For W2Se3S (P-6m2), find the strain along [11-20] under uniaxial stress that gives a volume per atom of 18.823 Å³, within 0.020 Å³. Method PBE+D3(BJ), program VASP. Only -3, -2, -1 and 0 % are available as settings.

The first setting, 0 %, gives 19.225 Å³. The value is too high. Since stretching a crystal usually gives it more volume, the next setting is -1 %, which gives 19.100 Å³. By a linear estimate the target lies at about -3.2 %. Next run at -3 %, the nearest setting: 18.830 Å³. This lies within tolerance. No further runs are needed.